To find the biaxial strain in the (001) plane at which Si4SnC5 (Imm2) attains a density of 4.31 g/cm³, within 0.01 g/cm³, we performed a series of GFN1-xTB calculations with tblite. Since runs are possible only at -4.5, -3, -1.5 and 0 %, the answer is restricted to these values.

Starting at 0 %, we obtain 4.16 g/cm³. It is known that stretching a crystal usually lowers its density. As the current result was too low, this pointed to -1.5 % as the next setting, and the run there gave 4.23 g/cm³. A straight line through the last two results reaches the target at about -3.2 %. The nearest available setting is -3 %, which gives 4.31 g/cm³. This value lies within the tolerance, so the search was complete after three runs.

The runs described above are summarized in the following table in the sequence in which they were made.

```
strain (%),density (g/cm³)
0,4.16
-1.5,4.23
-3,4.31
```